Using the unnamed code with PBE, we determine the pressure at which the lattice parameter a of ZrO2 (fluorite) comes to 5.0828 Å, allowing a tolerance of 0.0030 Å. Runs are limited to 0, 2, 4 and 6 GPa, and no intermediate settings are available.

The first run, at 2 GPa, gives 5.1017 Å. Physically, pressure usually shortens the lattice parameters. As the value so far is too high, the next run was made with 6 GPa, which yields 5.0749 Å.

A straight line through the last two runs reaches the target at about 4.8 GPa. The nearest available setting is 4 GPa, which gives 5.0880 Å. None of the available settings gives a result within the tolerance of the target value. The target, 5.0828 Å, lies between the results for 4 GPa and 6 GPa, which are adjacent settings. The closest result is 5.0880 Å, for 4 GPa, and a straight line between the two results meets the target at about 4.8 GPa.

All runs mentioned in this section appear in the table that follows, arranged in the order of their execution.

```
pressure (GPa)   a (Å)
2               5.1017
6               5.0749
4               5.0880
```